Which of 9 crystals of space group P3m1 that contain carbon has a mean nearest-neighbour distance of 2.3272 Å, within 0.0090 Å? To answer this, the mean nearest-neighbour distance is calculated with r2SCAN in the unnamed code for one candidate after another. The table below lists the mean atomic mass of each candidate, which is already known.

\begin{tabular}{lr}
\hline
candidate & mean atomic mass (u) \\
\hline
HfVWC3 & 75 \\
TiCrSiC3 & 27 \\
SrGeCO & 47 \\
NbMo2CN2 & 54 \\
Ti2Ta2CN & 81 \\
Hf3Ta3Al2C4 & 98 \\
GeSn2C & 81 \\
NbSiSnC & 63 \\
HfTaNb2C2 & 95 \\
\hline
\end{tabular}

For crystals of space group P3m1 that contain carbon, earlier results indicate that the mean nearest-neighbour distance is mostly larger where the mean atomic mass is higher. The choice of candidates follows this trend.

1. The first candidate is NbMo2CN2, and its mean nearest-neighbour distance comes out at 2.1778 Å.
2. The result is below the target. We therefore move to a crystal with a higher mean atomic mass, namely Ti2Ta2CN (81 u), which gives 2.1377 Å.
3. For Ti2Ta2CN, the value moved away from the target rather than toward it. The mean atomic mass is therefore not all that counts, and the search goes on. Since the value is too low, the next choice is Hf3Ta3Al2C4, with a higher mean atomic mass of 98 u. The result is 2.3350 Å.

This is the crystal the search was looking for.